# Biaxial strain in the (100) plane as a handle on the strain normal to the plane of AlNiCu (I4mm)

I looked for the biaxial strain in the (100) plane that brings the strain normal to the plane of AlNiCu (I4mm) to -2.096 %, within 0.400 %, using PBEsol in GPAW. We can only run at -2, -1, +1 and +2 %, which means the closest match among those is the best we can report.

The first run, at -1 %, gives 2.130 %. The value so far is too high. Since a crystal that is stretched in a plane usually gets thinner across it, the next setting to try is +1 %, which gave -1.851 %. Good enough, as it's inside the tolerance, and the search ends there.